We search 16 crystals of space group P4/mmm that contain oxygen for a density of 9.488 g/cm³, within 0.200 g/cm³, calculating one candidate at a time with PBEsol in VASP.

The table below gives the known mean atomic mass of every candidate.

```json
[
  {"candidate": "FeRuBi2O6", "mean atomic mass (u)": 67.09},
  {"candidate": "Ca2TaSnO6", "mean atomic mass (u)": 47.58},
  {"candidate": "Ba2TiTaO6", "mean atomic mass (u)": 59.95},
  {"candidate": "LaTiTeO2", "mean atomic mass (u)": 69.28},
  {"candidate": "La2NiBiO6", "mean atomic mass (u)": 64.15},
  {"candidate": "HfSnSO2", "mean atomic mass (u)": 72.25},
  {"candidate": "NaTi2BiO6", "mean atomic mass (u)": 42.37},
  {"candidate": "CeHfO4", "mean atomic mass (u)": 63.77},
  {"candidate": "CaTaNO2", "mean atomic mass (u)": 53.41},
  {"candidate": "FePb2BiO6", "mean atomic mass (u)": 77.52},
  {"candidate": "Ba2LaCu3O6", "mean atomic mass (u)": 58.35},
  {"candidate": "BaCaPb2O6", "mean atomic mass (u)": 68.78},
  {"candidate": "MgNiO2", "mean atomic mass (u)": 28.75},
  {"candidate": "SrCaCu2O4", "mean atomic mass (u)": 39.85},
  {"candidate": "Sr2HfCrO6", "mean atomic mass (u)": 50.17},
  {"candidate": "TcWO6", "mean atomic mass (u)": 47.10}
]
```

The choice is guided by earlier results for crystals of space group P4/mmm that contain oxygen, in which a higher mean atomic mass mostly coincides with a higher density.

Starting with La2NiBiO6, the result is 7.792 g/cm³. This is too low, so a crystal with a higher mean atomic mass is next: FePb2BiO6, with a mean atomic mass of 77.52 u. It gives 9.455 g/cm³. The crystal matches the target value 9.488 g/cm³ within the tolerance, which ends the search.